## Search among crystals that contain ruthenium for a target Fermi velocity

Target: a Fermi velocity of 5.38 ×10⁵ m/s, within 0.10 ×10⁵ m/s. Candidates: 11 crystals that contain ruthenium. Each is calculated in turn with SCAN in VASP. The geometries come from a prior relaxation with PBEsol. For each candidate, the mean atomic mass is already known. It is given below.

```
candidate  structure  mean atomic mass (u)
NbRu            Cmmm                 96.99
IrRu         WC type                146.64
Fe2CoRu       P4/mmm                 67.92
CoRu            R-3m                 80.00
Ru2N            R-3m                 72.05
Fe2NiRu         P2/m                 67.86
RuWN2           P3m1                 78.23
NiRu            R-3m                 79.88
Fe2PdRu       P4/mmm                 79.80
NbRu       CsCl type                 96.99
PtRu2           Immm                132.41
```

Earlier results for crystals that contain ruthenium show a trend. Those with a higher mean atomic mass mostly have a higher Fermi velocity. This guides the choice of candidates.

Fe2PdRu is calculated first. It gives 2.48 ×10⁵ m/s.

The value lies below the target. So the next candidate should have a higher mean atomic mass. IrRu is chosen, at 146.64 u. Its result is 6.01 ×10⁵ m/s.

The target should lie near a mean atomic mass of 134.71 u, by a straight line through the last two results. PtRu2 has 132.41 u, the nearest value left. The calculation gives 5.41 ×10⁵ m/s.

This crystal is the one sought. The search ends after three runs.